## Looking through crystals that contain gallium for the right formation energy

This example shows how to search 9 crystals that contain gallium for a formation energy of −2.4289 eV/atom, to within 0.0200 eV/atom, by calculating the formation energy of one candidate at a time with PBEsol in Quantum ESPRESSO.

We can make use of the mean atomic mass, which is known for every candidate and given in this table.

```
candidate     structure  mean atomic mass (u)
AlGaIn4Bi4P2       C222                121.15
GaAgTeSe           P4mm                 96.04
Al2Ga5Bi3As4        R3m                 94.94
ScAl2Ga5O12          R3                 31.98
AlGaIn2Sb3As         Cm                 95.82
GaTlAsP           I-4m2                 95.00
Ga5SbAs2P2          R3m                 68.22
V3Ga3N8             P-6                 33.86
GaIn3SbN3          Pmm2                 72.25
```

We can use earlier results for crystals that contain gallium here: those with a higher mean atomic mass mostly have a higher formation energy, so this guides the choice. The first candidate is GaIn3SbN3. Its formation energy comes out as 0.0597 eV/atom. We are above the target, so we go to V3Ga3N8, whose mean atomic mass is lower at 33.86 u. This gives −0.5620 eV/atom. That is too high, so we pick a crystal with a lower mean atomic mass: ScAl2Ga5O12, whose mean atomic mass is 31.98 u. It gives −2.4174 eV/atom. This is within the tolerance, so this crystal is the one we were looking for.